Which of 13 crystals of space group I-4m2 has a band gap of 2.56 eV, within 0.10 eV, is determined with PBEsol in GPAW 26.7.0, the band gap being calculated for one candidate at a time. Values of the mean nearest-neighbour distance, obtained in earlier calculations, are given for each candidate in the following table.

| candidate | mean nearest-neighbour distance (Å) |
|---|---|
| NbVBi2O8 | 1.876 |
| MgZn2S3 | 2.346 |
| Ge2Sn3C | 2.450 |
| MgZn2Se3 | 2.467 |
| Ge4SnC | 2.317 |
| RbScH4 | 2.057 |
| Ge5C | 2.269 |
| MgZn3Cd4Te8 | 2.685 |
| ZrHfGe2O8 | 1.824 |
| GeSnO4 | 1.928 |
| ScSnSe2I | 2.735 |
| RbZrFeAs2 | 2.786 |
| MgZn2O3 | 1.972 |

For crystals of space group I-4m2, a larger mean nearest-neighbour distance has mostly been found together with a smaller band gap. The next candidate is chosen on this basis.

MgZn2S3 is calculated first and yields 2.38 eV. Too low a value is obtained, so the search moves to a smaller mean nearest-neighbour distance. For Ge4SnC, with 2.317 Å, the result is 0.00 eV. Contrary to the rule of thumb, Ge4SnC gives a value further from the target, which shows that the mean nearest-neighbour distance is not the only factor. The search goes on. As the value is too low, NbVBi2O8 is calculated next, its mean nearest-neighbour distance being smaller at 1.876 Å. The result is 2.53 eV. The target is met by this crystal, so no further candidates are examined.